Searching films that contain titanium for a target density of states near the Fermi level

The aim is to identify one of 9 films that contain titanium with a density of states near the Fermi level of 0.411 states/eV per atom, accurate to 0.030 states/eV per atom, and LDA calculations in VASP 6.6.1 are carried out candidate by candidate.

Earlier calculations provide the mean nearest-neighbour distance for every candidate, as summarised below.

| candidate | crystal structure | film | mean nearest-neighbour distance (Å) |
|---|---|---|---|
| TiSi2(010) | Fddd | 6.1 Å | 2.49 |
| TiCoNi2Si2(010) | Pmc2_1 | 6.8 Å | 2.29 |
| HfTi2CN2(10-10) | P-3m1 | 10.6 Å | 2.04 |
| TiSiGe(010) | Fdd2 | 6.4 Å | 2.57 |
| TiTaNbMo3(010) | Cmm2 | 6.8 Å | 2.67 |
| TiMoN2(10-10) | P-3m1 | 9.7 Å | 2.07 |
| TiSi(001) | Pnma | 4.9 Å | 2.44 |
| TiO(010) | C2/m | 6.1 Å | 1.98 |
| Ti3Pb(0001) | P6_3/mmc | 9.4 Å | 2.75 |

Since earlier results for films that contain titanium show that those with a larger mean nearest-neighbour distance mostly have a higher density of states near the Fermi level, the mean nearest-neighbour distance of each candidate offered a guide to where its density of states near the Fermi level would lie. TiCoNi2Si2(010) is taken as the first candidate and yields 0.828 states/eV per atom. Because the last value is too high, TiO(010) is chosen next for its smaller mean nearest-neighbour distance of 1.98 Å, yielding 0.416 states/eV per atom. This value matches the target of 0.411 states/eV per atom within the tolerance, so this crystal is the one sought.